Among 14 crystals of four elements, a crystal with a minimum direct gap of 1.75 eV, within 0.10 eV, is sought. Candidates are calculated one after the other with r2SCAN in VASP.

For each candidate, the mean nearest-neighbour distance has been determined in earlier calculations. These values are collected in the table below.

| candidate | structure | mean nearest-neighbour distance (Å) |
|---|---|---|
| Cs6CuAgO2 | P-6m2 | 3.07 |
| MgBeHgS3 | P3m1 | 2.29 |
| ScNb2GaO8 | C222 | 1.96 |
| NaAgGeS3 | P2_1 | 2.34 |
| Hf2TiSnO8 | I-42m | 1.97 |
| NaScSe2O6 | Pnma | 1.82 |
| CuAgSb2S4 | Pmn2_1 | 2.38 |
| MgZnCd2S4 | R3m | 2.43 |
| ZnHgSnTe3 | Cm | 2.74 |
| CdCu2SiTe4 | I-42m | 2.60 |
| Al2GaInS6 | P-6m2 | 2.44 |
| Zn2SiGeN4 | Pc | 1.83 |
| LiGa2CuSe4 | I-4 | 2.43 |
| Zn3Cd3Te4S2 | Pm | 2.55 |

For crystals of four elements, it is known from earlier results that a larger mean nearest-neighbour distance mostly goes with a smaller minimum direct gap. Candidates are chosen with this in mind. A first calculation was made for Hf2TiSnO8, giving 2.73 eV. That is too high, so the next candidate should have a larger mean nearest-neighbour distance: MgBeHgS3, with a mean nearest-neighbour distance of 2.29 Å. It gives 1.68 eV. The target of 1.75 eV is met by this crystal, so the search is ended here.